### Looking through crystals that contain boron for a crystal with a given density

We search 13 crystals that contain boron for one with a density of 6.03 g/cm³ to within 0.20 g/cm³, running r2SCAN calculations in VASP one candidate at a time.

We already have the mean atomic mass for all candidates, as listed below.

| candidate | mean atomic mass (u) |
|---|---|
| ScAl3B2N6 (Cm) | 19.3 |
| B8SbAsP6 (Amm2) | 29.3 |
| LuYB4C4 (P4/m) | 35.5 |
| TaVB2 (Amm2) | 63.4 |
| LaLuB12 (Fm-3m) | 31.7 |
| Al2B4P3N3 (C2) | 19.3 |
| BAsO4 (I-4) | 25.0 |
| B2SbAs (P3m1) | 54.6 |
| B3AsP2 (Cm) | 28.2 |
| SrGaBO4 (Pnma) | 33.2 |
| AlInB2N4 (Pm) | 27.4 |
| Ti3PbB (Pm-3m) | 72.3 |
| B2PN (Pmn2_1) | 16.7 |

We let earlier results for crystals that contain boron guide the choice. In those, the ones with a higher mean atomic mass mostly have a higher density.

For AlInB2N4, the first candidate, we obtain 4.44 g/cm³. Too low. We move to LuYB4C4, whose mean atomic mass is higher at 35.5 u, and get 5.91 g/cm³. LuYB4C4 gives 5.91 g/cm³, which meets the target of 6.03 g/cm³. We needed two runs to get there.